The question is which strain along [111] under uniaxial stress gives ZnTe (zinc blende) a minimum direct gap of 1.760 eV, within 0.004 eV. Runs at several settings with r2SCAN in the unnamed code answer it. For reference, the available settings are 0, +0.5, +1 and +1.5 %, and no others.

The first run, at 0 %, gives 1.789 eV.

A value above the target at the outermost setting leaves settings on one side only. The next, +0.5 %, yields 1.761 eV. The value is now close enough to 1.760 eV, and the search ends after two runs.